LaYGa4Pt4 (P4mm): matching a target volume per atom by varying the biaxial strain in the (001) plane

We searched for the biaxial strain in the (001) plane that gave LaYGa4Pt4 (P4mm) a volume per atom of 19.052 Å³, within 0.020 Å³. The calculations used PET-OMat-S in UPET 0.3.1. We could run the calculations at -2, -1, 0, +1 and +2 % and at no other settings.

First we tried 0 %. That gave 19.272 Å³. So far the result was too high. It is known that stretching a crystal usually gives it more volume. That pointed to -2 % as the next setting. The run gave 19.045 Å³. The target was 19.052 Å³, and this result fell within the tolerance. The search ended.